# Setting the density of MnF2 (CdI2 type) by varying the pressure

Which pressure gives MnF2 (CdI2 type) a density of 5.00 g/cm³, within 0.09 g/cm³? We address this with PBE+D3(BJ) calculations in the unnamed code. Calculations are available only at -1, 0, 3, 7, 15, 30, 50, 75 and 100 GPa.

The first run, at 0 GPa, gives 3.76 g/cm³. The current result is too low. It is known that pressure raises the density. This points to 15 GPa, which yields 4.78 g/cm³. The last step approached the target without reaching it. We push on to 30 GPa and obtain 5.01 g/cm³. This is within the tolerance, so no further run is needed.